# Which biaxial strain in the (0001) plane gives CdH2O2 (P-3m1) the wanted band gap

Here I determine the biaxial strain in the (0001) plane at which CdH2O2 (P-3m1) reaches a band gap of 2.14 eV, within 0.01 eV, by calculation with r2SCAN+D3(BJ) in VASP. All structures were first relaxed with PBE+D3(BJ), and I used them as they were. Only the following settings can be computed: -1, 0, +1 and +2 %.

The first run, at 0 %, gives 2.20 eV. This is too high, and one run does not tell me which way to go, so I try +1 %. It gives 2.15 eV. The result lies within the tolerance, and I end the search.